Choosing among crystals of space group R3 that contain oxygen by their band gaps

Which of 13 crystals of space group R3 that contain oxygen has a band gap of 2.5 eV, within 0.2 eV? The band gap is calculated with PBEsol in VASP 6.6.1, one candidate at a time.

For each candidate the formation energy is already known from earlier calculations:

<table>
<tr><th>candidate</th><th>formation energy (eV/atom)</th></tr>
<tr><td>ScAl3Ga4O12</td><td>-2.58</td></tr>
<tr><td>LuY2ScO6</td><td>-3.57</td></tr>
<tr><td>LiTi2InO6</td><td>-2.66</td></tr>
<tr><td>TiMnNi2O6</td><td>-1.79</td></tr>
<tr><td>VBe2BO6</td><td>-2.39</td></tr>
<tr><td>LaAl2Ga5O12</td><td>-2.38</td></tr>
<tr><td>GaCuSn2O6</td><td>-1.48</td></tr>
<tr><td>Ti2FeNiO6</td><td>-2.22</td></tr>
<tr><td>LiNbO3</td><td>-2.53</td></tr>
<tr><td>BaScNbPbO6</td><td>-2.83</td></tr>
<tr><td>Y3Sc2In3O12</td><td>-2.89</td></tr>
<tr><td>YGaIn2O6</td><td>-2.20</td></tr>
<tr><td>La2GaInO6</td><td>-2.56</td></tr>
</table>

The choice is guided by earlier results for crystals of space group R3 that contain oxygen, in which a higher formation energy mostly comes with a smaller band gap. We begin with GaCuSn2O6. Its band gap comes out as 0.0 eV. The value falls short of the target, which points to a crystal with a lower formation energy. VBe2BO6 has -2.39 eV/atom, and its calculation gives 3.0 eV. The linear estimate from the last two results is a formation energy of about -2.24 eV/atom. Of the crystals left, Ti2FeNiO6, at -2.22 eV/atom, is nearest, and it gives 0.0 eV. A straight line through the last two results puts the target at a formation energy of about -2.36 eV/atom. Among the remaining candidates, LaAl2Ga5O12 comes nearest, with -2.38 eV/atom, and gives 2.6 eV. Its value matches the target of 2.5 eV within the tolerance, and the search stops after four runs.